## Identification of a crystal with a specified band gap among crystals that contain hafnium

Among 9 crystals that contain hafnium, a crystal with a band gap of 3.23 eV ± 0.20 eV is sought. Candidates are calculated one after another using VASP 6.6.1 at the LAK level. Prior to these calculations, the structures had been relaxed using PBEsol. Known values of the mean atomic mass for all candidates are given in the following table.

<table>
<tr><th>candidate</th><th>structure</th><th>mean atomic mass (u)</th></tr>
<tr><td>Hf3TiO8</td><td>Immm</td><td>59.3</td></tr>
<tr><td>ZrHfMo2N4</td><td>Pmm2</td><td>64.7</td></tr>
<tr><td>Hf2MoN3</td><td>P-3m1</td><td>82.5</td></tr>
<tr><td>HfTi3C3N</td><td>R3m</td><td>46.5</td></tr>
<tr><td>BaHfAl2O6</td><td>Imm2</td><td>46.6</td></tr>
<tr><td>HfTi2Pb3O9</td><td>Cmmm</td><td>69.3</td></tr>
<tr><td>Zr2HfSiO8</td><td>P2/m</td><td>43.1</td></tr>
<tr><td>ZrHfSi2O8</td><td>P-4m2</td><td>37.8</td></tr>
<tr><td>HfTi2WO8</td><td>Pm</td><td>48.8</td></tr>
</table>

Among crystals that contain hafnium, a higher mean atomic mass has mostly been found together with a smaller band gap in earlier results, and the search is guided accordingly.

A first calculation for HfTi2Pb3O9 gave a band gap of 2.70 eV. Being below the target, the result points to a lower mean atomic mass. For ZrHfMo2N4 (mean atomic mass 64.7 u), the calculation gave 0.00 eV. Contrary to expectation, ZrHfMo2N4 gave a result further from the target, so the mean atomic mass cannot serve as the sole guide. Further candidates are considered. To bring the value up, the next pick had a lower mean atomic mass. It was ZrHfSi2O8, whose mean atomic mass was 37.8 u, and the result was 3.98 eV. A linear estimate from the last two points places the target near a mean atomic mass of 42.9 u. The closest remaining candidate is Zr2HfSiO8, at 43.1 u, which yielded 3.29 eV. This crystal reproduces 3.23 eV within the tolerance and is therefore the one that was looked for.